**A target density among crystals that contain aluminium**

One of 10 crystals that contain aluminium is to be found whose density is 11.24 g/cm³, to within 0.30 g/cm³. PBE calculations in the unnamed code treat one candidate at a time. Already known for every candidate is its mean atomic mass:

\begin{tabular}{lrr}
\hline
candidate & structure & mean atomic mass (u) \\
\hline
AlRu & rock salt & 64.0 \\
Al3Pt & P6/mmm & 69.0 \\
Ti3Al3Cu2 & P6\_3/mcm & 44.0 \\
Al2BN3 & P3m1 & 17.8 \\
AlNi5 & P-3m1 & 53.4 \\
Ta5AlB2 & I4/mcm & 119.2 \\
Al3B2As & P6/mmm & 29.6 \\
GaAl3As4 & P-4m2 & 56.3 \\
AlIr & rock salt & 109.6 \\
AlC & CsCl type & 19.5 \\
\hline
\end{tabular}

In earlier results for crystals that contain aluminium, mean atomic masses and densities mostly rise together. A higher mean atomic mass thus suggests a higher density.

Starting with Al3Pt, the calculation gives 5.45 g/cm³. The value falls short of the target, so the choice moves to a higher mean atomic mass. Ta5AlB2 (119.2 u) gives 13.58 g/cm³. A linear estimate puts the target at a mean atomic mass of about 104.8 u. AlIr, at 109.6 u, is the nearest remaining candidate and gives 11.30 g/cm³. With this result the target 11.24 g/cm³ is met, and this crystal is the answer.